# Selecting a crystal by elastic constant C11 from crystals that contain aluminium

I searched 12 crystals that contain aluminium for an elastic constant C11 of 181 GPa within 9 GPa. The elastic constant C11 of each candidate was computed individually with SevenNet-0 in SevenNet. I list below the formation energy of the candidates, as known from earlier calculations.

```
candidate   structure  formation energy (eV/atom)
YTiAl2O6        P-3m1                     -3.0415
Al2Tl2SO3        R-3m                     -1.8321
Mn3Al3Rh2       P-6m2                     -0.4097
Sc4AlN5        I4/mmm                     -1.7576
SrLaTiAlO6      F-43m                     -3.2463
AlGaCu2Se4      P-3m1                     -0.3530
NbAl2Ru         I-4m2                     -0.4785
Al2NiCu          P3m1                     -0.1324
Al3GaIn2P6       P31m                     -0.4574
YSc2AlO6          R-3                     -3.3250
ScAlO3            R32                     -3.2530
Al5CoNi3Cu       P4mm                     -0.5830
```

For crystals that contain aluminium, earlier results indicate that the elastic constant C11 is mostly lower where the formation energy is higher. I chose the candidates accordingly.

I began with ScAlO3, which gave 346 GPa.

To bring the value down, I chose NbAl2Ru, whose formation energy is higher at -0.4785 eV/atom. Its result was 163 GPa.

A straight line through the last two results put the target at a formation energy of about -0.7514 eV/atom. Of the remaining candidates, Al5CoNi3Cu came nearest (-0.5830 eV/atom) and gave 175 GPa.

With this result inside the tolerance, this crystal is the one sought, found after three runs.